Finding the strain along [0001] under uniaxial stress that gives Ba3N (P6_3/mcm) a desired mean nearest-neighbour distance

To find out which strain along [0001] under uniaxial stress gives Ba3N (P6_3/mcm) a mean nearest-neighbour distance of 2.7402 Å, within 0.0007 Å, we carry out a series of PBE calculations in Quantum ESPRESSO. Calculations are available only at the following settings: -1, -0.5, 0, +0.5 and +1 %.

We begin at 0 % and obtain 2.7360 Å.

The value so far is too low. Since stretching a crystal usually moves its atoms apart, the next setting to try is +0.5 %, which gives 2.7399 Å.

This is close enough to 2.7402 Å to end the search, which took two runs in total.